The question is which biaxial strain in the (0001) plane gives V4InC3 (P6_3/mmc) a mean nearest-neighbour distance of 2.165 Å, to within 0.001 Å. I answered it with PBE calculations in Quantum ESPRESSO. Runs are only available at 0, +1.5, +3 and +4.5 %.

Starting at 0 %: 2.152 Å. Stretching a crystal usually moves its atoms apart. With the current value too low, that points to +1.5 %, and the run there gives 2.165 Å. That is within the tolerance, so the search stops here.